### Biaxial strain in its plane as a control on the electron affinity of ZrTiPtS6 (single layer)

Using r2SCAN in VASP, the biaxial strain in its plane is varied until the electron affinity of ZrTiPtS6 (single layer) lies within 0.005 eV of 5.367 eV. The available settings were limited to 0, +0.75, +1.5 and +3 %.

The search begins at 0 %, with a result of 5.264 eV.

Starting at the edge of the range produced a result that was too low. The search therefore continues on the one remaining side with +1.5 %, for which the calculation gives 5.319 eV.

The last two runs, joined by a straight line, point to about +2.81 %. The run is made at +3 %, the nearest available setting, with a result of 5.368 eV.

This is within the tolerance, and the search ends after three runs.

For reference, each run described above appears in the following table, in order of execution.

```json
[
  {"strain (%)": 0, "electron affinity (eV)": 5.264},
  {"strain (%)": 1.5, "electron affinity (eV)": 5.319},
  {"strain (%)": 3, "electron affinity (eV)": 5.368}
]
```